**The strain along [110] under uniaxial stress required for a target volume per atom in Sr2FeClO3 (P4/nmm)**

At which strain along [110] under uniaxial stress does Sr2FeClO3 (P4/nmm) attain a volume per atom of 15.470 Å³, to within 0.020 Å³? This was determined from PBEsol calculations performed with VASP 6.6.1. Calculations are available only at the following settings: -3, -1.5, 0, +1.5 and +3 %.

The first run, at 0 %, gives 15.357 Å³. It is known that stretching a crystal usually gives it more volume. As the value so far was too low, the search moved to +3 %, where the result was 15.564 Å³. From a linear estimate based on the last two runs, the target should be reached near +1.6 %. The run at +1.5 %, the nearest available setting, gives 15.458 Å³. This agrees with the target of 15.470 Å³ within the tolerance, and the search ends after three runs.

All of the calculations discussed in this section are listed below in the order of execution.

| strain (%) | volume per atom (Å³) |
|---|---|
| 0 | 15.357 |
| 3 | 15.564 |
| 1.5 | 15.458 |